Tuning the minimum direct gap of GaInP2 (Cm) by pressure

Runs with PBEsol in ABINIT are used to find the pressure at which GaInP2 (Cm) reaches a minimum direct gap of 1.068 eV. A deviation of up to 0.008 eV is accepted. Calculations can be done for 0, 0.5, 1, 1.5 and 2 GPa and for no other setting.

The first run, at 0.5 GPa, gives 1.047 eV. Too low so far. To find the direction, we try 1.5 GPa. The result is 1.121 eV. A linear estimate from the last two runs points to about 0.78 GPa. We run at 1 GPa, the closest setting available. The result is 1.085 eV. The search ends without a match. Settings 0.5 GPa and 1 GPa are neighbours, and 1.068 eV falls between their results. Neither lies within the tolerance. Closest is 1 GPa, which gives 1.085 eV. Interpolating between the two results gives about 0.78 GPa.